We now ask at which biaxial strain in the (001) plane the mean nearest-neighbour distance of GaAlP2 (Pmn2_1) reaches 2.3512 Å, to within 0.0020 Å, and we answer this with calculations using PBEsol in VASP. The calculations, however, can be carried out only at -3, -1.5, 0, +1.5 and +3 %, so any answer has to come from among these settings.

At 0 %, the first calculation gives a value of 2.3587 Å. We know that stretching a crystal usually moves its atoms apart. With the current value too high, this points us toward -3 %, and the run there gives 2.3354 Å. A straight line through the last two runs reaches the target at about -1.0 %. The nearest available setting is -1.5 %, which gives 2.3469 Å. No available setting meets the target of 2.3512 Å. It lies between the results for -1.5 % and 0 %, which are neighbours, but both miss the tolerance. Of these, -1.5 % comes closest with 2.3469 Å, and linear interpolation places the target at about -1.0 %.